A survey of films that contain titanium for a target minimum direct gap

There are 13 films that contain titanium to choose from, and the aim is a minimum direct gap of 3.14 eV, within 0.10 eV. Each candidate's minimum direct gap is computed separately at the PBE level in VASP 6.6.1. The mean nearest-neighbour distance of every candidate is already known from previous calculations. The values are as follows.

| candidate | crystal structure | film | mean nearest-neighbour distance (Å) |
|---|---|---|---|
| TiSnS4(110) | Imma | 10.2 Å | 2.396 |
| Sr2TiSnO6(100) | I4/m | 11.3 Å | 2.062 |
| TiHgN2(11-20) | P3m1 | 5.1 Å | 1.897 |
| Sr2ZrTiO6(100) | I4/m | 11.4 Å | 2.061 |
| HfTiO4(100) | P2_1 | 9.9 Å | 1.949 |
| CaTi2O5(010) | Pmmn | 17.6 Å | 1.889 |
| TiO2(100) | P4_2/mnm | 4.6 Å | 1.826 |
| LuTiClO3(100) | C2/m | 14.3 Å | 2.043 |
| HfTiS4(010) | Pc | 11.9 Å | 2.398 |
| Ba2TiO4(001) | I4/mmm | 13.5 Å | 2.221 |
| TiSnPb2O6(010) | Amm2 | 4.0 Å | 1.994 |
| SrTiNi2Sb2(11-20) | R3m | 8.6 Å | 2.513 |
| Ti2N2O(010) | Cmc2_1 | 12.1 Å | 1.833 |

The choice is guided by earlier results for films that contain titanium, in which the minimum direct gap is mostly smaller where the mean nearest-neighbour distance is larger.

We begin with LuTiClO3(100), which gives 1.40 eV.

As the result falls short of the target, the next candidate should have a smaller mean nearest-neighbour distance. TiO2(100), with 1.826 Å, yields 3.16 eV.

This is the crystal that was looked for, and no further candidates need be examined.